At which pressure does the Young's modulus of SnAs (rock salt) come to 82.2 GPa? The tolerance is 0.5 GPa. To answer this, I ran PET-OMAD-S calculations in UPET 0.3.1. We were limited to runs at 0, 1, 2, 3 and 4 GPa.

The search begins at 0 GPa. Here the result is 77.2 GPa.
The first result, taken at the outermost setting, was under the target. The search can only move one way from there, so 2 GPa followed, giving 81.9 GPa.
The result matches 82.2 GPa within the tolerance. So the search stops after two runs.